Among 16 crystals of space group Pmn2_1, one is sought whose transverse speed of sound equals 1.688 km/s to within 0.090 km/s. Candidates are calculated one by one with PET-MAD-S 1.6 in UPET. For each candidate, the volume per atom is already available from previous calculations.

```
candidate  volume per atom (Å³)
TiWO5                     13.08
BaSrF4                    16.38
Li3BiO4                   11.91
CdHgS2                    25.77
IrAsS                     16.96
InCd2AgS4                 25.02
AgBiF4                    14.23
CuAg2Sn                   17.25
TiNbO4                    11.08
Hf2SiC                    16.15
ZrPtGe2                   17.99
TaNbO4                    11.77
AlCd2AgS4                 23.27
Ag2SiSn                   19.91
NbMoO4                    11.39
InCuSe2                   24.64
```

Earlier results for crystals of space group Pmn2_1 show that those with a larger volume per atom mostly have a lower transverse speed of sound. This guides the choice.

The calculation for InCuSe2, the first candidate, yields 1.852 km/s. To bring the value down, a candidate with a larger volume per atom is taken: CdHgS2, at 25.77 Å³. The result is 1.520 km/s. By a linear estimate from the last two results, the target corresponds to a volume per atom near 25.20 Å³. InCd2AgS4, with 25.02 Å³, is the closest remaining candidate and gives 1.685 km/s. This crystal fulfils the condition. The search ends after three runs.